# Selecting a crystal by mean nearest-neighbour distance from crystals of space group Cm that contain oxygen

I searched 14 crystals of space group Cm that contain oxygen for a mean nearest-neighbour distance of 1.955 Å within 0.010 Å. The mean nearest-neighbour distance of each candidate was computed individually with SevenNet-0+D3(BJ) in SevenNet. For all candidates the mean atomic mass is known beforehand, as shown here.

```
candidate    mean atomic mass (u)
AlGa3O6                     33.21
ScGaO3                      32.54
Ti2Si2SN4O                  25.60
ZrTi3O8                     30.23
Mg2Zr3TiO10                 33.13
SrHfTaNbO8                  55.66
LaYSc3BiO9                  47.71
HfTi2VO8                    37.76
HfTiO4                      48.39
TaNbGa2O8                   45.11
Lu2AlGaO6                   54.26
ZrTi3S4O4                   35.59
Sc2SiGeO7                   27.51
ZnSn7O8                     64.02
```

In earlier results for crystals of space group Cm that contain oxygen, those with a higher mean atomic mass mostly had a larger mean nearest-neighbour distance. I relied on this when choosing the next candidate. I began with Sc2SiGeO7, which gave 1.757 Å. To bring the value up, I chose HfTiO4, whose mean atomic mass is higher at 48.39 u. Its result was 1.913 Å. I estimated the required mean atomic mass at about 54.01 u with a straight line through the last two points. Lu2AlGaO6, at 54.26 u, was the closest match left and gave 1.957 Å. This crystal is the one that was sought, and the search ended after three runs.